# Adjustment of the share of Sn replaced by Ge for a chosen density of Sn (Ia-3)

The question here is at which share of Sn replaced by Ge the density of Sn (Ia-3) reaches 5.909 g/cm³, within 0.020 g/cm³. I answered it with r2SCAN calculations in VASP. I could run the calculations only at the following settings: 0, 25, 50, 75 and 100 %.

My first calculation was made at 25 % and gave 6.110 g/cm³.

The value was too high. Since one run alone does not indicate the direction, a second run followed at 50 %, giving 6.032 g/cm³.

From a straight line through the previous two runs, I estimated about 89 %. The nearest setting available was 100 %, where the value came out as 5.711 g/cm³.

According to a linear estimate, the target lies at about 69 %. The run at 75 %, as close to this as the settings allow, gave 5.921 g/cm³.

With this value inside the tolerance, I ended the search, having made four runs.